Using AM05 in VASP, we calculate the minimum direct gap of 10 crystals that contain aluminium one at a time until one reaches 6.029 eV, within 0.200 eV.

Earlier calculations give the mean nearest-neighbour distance of each candidate, as listed in the following table.

```
candidate           mean nearest-neighbour distance (Å)
Al2O3 (R-3)                                       1.855
LaScAl2O6 (P4/mmm)                                1.996
Al4SbP3 (P-43m)                                   2.426
AlCuO2 (P6_3/mmc)                                 1.870
ScAlInN3 (P3m1)                                   2.170
YAlO3 (R-3c)                                      1.957
Al3BP2N2 (P-4m2)                                  1.953
AlGa2Sb3 (I-4m2)                                  2.659
Al2O3 (R-3c)                                      1.863
AlGa4P5 (I-4m2)                                   2.359
```

Earlier results for crystals that contain aluminium show that those with a larger mean nearest-neighbour distance mostly have a smaller minimum direct gap. This trend guides the choice among the candidates.

Starting with YAlO3, we obtain a minimum direct gap of 5.114 eV. Since the value is too low, we move to a crystal with a smaller mean nearest-neighbour distance, namely Al2O3 (R-3c) at 1.863 Å. Its result is 6.129 eV. This crystal is therefore the one being looked for, and the search stops.